Finding the pressure at which Cd4SiSnO8 (P2/m) reaches a target volume per atom

For Cd4SiSnO8 (P2/m), we searched for the pressure yielding a volume per atom of 11.83 Å³ within 0.02 Å³, with each run calculated at the MACE-MPA-0 level in MACE. Runs can be carried out only at 0, 1.5, 3, 4.5 and 6 GPa, with no intermediate settings.

We began at 0 GPa, which yields 12.31 Å³. So far the value is too high. It is known that pressure lowers the volume per atom, and the search therefore continues with 3 GPa, for which we obtain 12.05 Å³.

A straight line through the last two runs reaches the target at about 5.5 GPa. The nearest available setting is 6 GPa, which gives 11.83 Å³. The result lies close enough to 11.83 Å³ to fall within the tolerance, and no further runs are needed.